Calculations with PBEsol in VASP 6.6.1 are run on 11 crystals of space group Cc in turn. The aim is a band gap of 0.680 eV. The tolerance is 0.060 eV.

The following table lists the formation energy of each candidate. These values come from earlier calculations.

| candidate | formation energy (eV/atom) |
|---|---|
| HfSi3Ge2N8 | -0.92 |
| Al3Sb2As | -0.20 |
| Al2Se3 | -0.81 |
| MgZnTeSe | -0.75 |
| BiSbSe3 | -0.23 |
| TaNbSb2 | -0.11 |
| MgAg2GeTeS3 | -0.44 |
| AlInSe3 | -0.65 |
| AlInAsP | -0.35 |
| LiPSe2 | -0.53 |
| AlAuAsBr | -0.36 |

Earlier results for crystals of space group Cc show that those with a higher formation energy mostly have a smaller band gap. This guides the choice of candidates.

The search starts with Al2Se3. The result is 1.827 eV. The value is too high. MgAg2GeTeS3 is calculated next, because its formation energy of -0.44 eV/atom is higher. The result is 0.699 eV. This crystal is the one that was looked for. The search ends here.